# BaSnO3 (cubic perovskite): search over share of Ba replaced by Sr for a target volume per atom

Goal: a volume per atom of 13.47 Å³ for BaSnO3 (cubic perovskite), within 0.03 Å³, by tuning the share of Ba replaced by Sr. Calculations: rigid-ion Morse in LAMMPS. The settings open to me are 0, 25, 75 and 100 %, and nothing else.

Starting at 75 %, I get 13.61 Å³. Too high. With a single point I cannot tell the direction, so I tried 25 % as well and got 13.90 Å³. The linear estimate from the last two runs is about 99 %. I used 100 %, the closest setting, and got 13.46 Å³. That matches 13.47 Å³ within tolerance. Done.